The search covers 11 crystals that contain magnesium. Target: a minimum direct gap of 4.61 eV, tolerance 0.10 eV. Each candidate is calculated separately with rSCAN in Quantum ESPRESSO 7.5. Structures: relaxed in advance with r2SCAN, not with the method used for these values.

For guidance, the already known mean atomic mass of the candidates is tabulated below.

| candidate | structure | mean atomic mass (u) |
|---|---|---|
| MgZn3O4 | Amm2 | 35.6 |
| Mg2Si | antifluorite | 25.6 |
| MgZnCdO3 | Cm | 41.7 |
| MgCN2 | P6_3/mmc | 16.1 |
| MgZnO2 | R-3m | 30.4 |
| SrMgTi2O6 | I4mm | 30.4 |
| MgTiO3 | P4mm | 24.0 |
| MgZn3O4 | P3m1 | 35.6 |
| MgZnSi2O6 | C2/c | 24.2 |
| MgZnO2 | P3m1 | 30.4 |
| MgTi2ZnO6 | C2/c | 28.1 |

The choice of candidate follows a trend seen in earlier results for crystals that contain magnesium. There, a higher mean atomic mass mostly comes with a smaller minimum direct gap.

First run: SrMgTi2O6, giving 3.12 eV. Since the value falls short of the target, MgTiO3 is chosen next for its lower mean atomic mass of 24.0 u. Result: 3.81 eV. Joining the last two results by a straight line gives a mean atomic mass of roughly 16.6 u for the target. The closest candidate left is MgCN2, with 16.1 u. It gives 4.55 eV. The target of 4.61 eV is met by this crystal, and the search stops here.